There are 12 candidates, all crystals of space group C2. The goal is a density of 3.5 g/cm³, with a tolerance of 0.2 g/cm³. Calculations use PBE in CP2K 2026.2, one crystal at a time.

For every candidate, the mean atomic mass is already known:

```
candidate    mean atomic mass (u)
Si4C                           25
Zn2Ge2As3P                     66
ScGaSi2O7                      26
SiGe2SnO8                      35
TiTaSi3Ge                      64
Zr2SiGeO8                      34
Pb6Te3Se2S                    151
ZrSi5Ge6                       56
Al5In3As2P6                    51
Si11Ge                         32
Ti3Ge3S2O2                     46
Al3Mo3Si2Ge                    55
```

Earlier results cover crystals of space group C2. In these, the density is mostly higher where the mean atomic mass is higher. The search uses this as a guide.

Candidate one is Zr2SiGeO8. Result: 2.3 g/cm³.

The result falls short of the target. So the search moves to a higher mean atomic mass, picking ZrSi5Ge6 (56 u). The result is 3.9 g/cm³.

Fitting a straight line to the last two points gives a mean atomic mass of about 50 u. Al5In3As2P6, at 51 u, is the nearest match left. It yields 3.6 g/cm³.

This is the crystal sought. The search ends after three runs.